Tuning the lattice parameter a of CaHf2PbO6 (P4/mmm) by pressure

At which pressure the lattice parameter a of CaHf2PbO6 (P4/mmm) reaches 5.768 Å, within 0.003 Å, is determined below by a series of PBEsol calculations in VASP. The available runs are restricted to the settings 0, 1.5, 3 and 6 GPa.

The search starts at 1.5 GPa, where the result is 5.761 Å. It is known that pressure usually shortens the lattice parameters. With the present value too low, the appropriate next setting is 0 GPa, and it gives 5.777 Å. No setting meets the tolerance. The target of 5.768 Å lies between the results for the neighbouring settings 0 GPa and 1.5 GPa, but neither is close enough. The nearer of the two is 1.5 GPa, with 5.761 Å. Linear interpolation between the two results reaches the target at about 0.8 GPa.